The question here is at which strain along [100] under uniaxial stress the density of ZrHfNbN3 (Imm2) reaches 9.702 g/cm³, within 0.007 g/cm³. I answered it with PET-MAD-S 1.6 calculations in UPET. We were limited to runs at -2, -1, 0, +1 and +2 %.

I started at +1 %. This gives 9.656 g/cm³. So far the result is too low. Since stretching a crystal usually lowers its density, the next setting should be 0 %. The run with 0 % gives 9.688 g/cm³.

The last step went the right way but not far enough. The next run is therefore at -1 %, further on. It gives 9.723 g/cm³. The settings -1 % and 0 % are neighbours. The target of 9.702 g/cm³ lies between their results. Neither result is within the tolerance. The closest one is 0 %, with 9.688 g/cm³. A straight line between the two results reaches the target at about -0.4 %.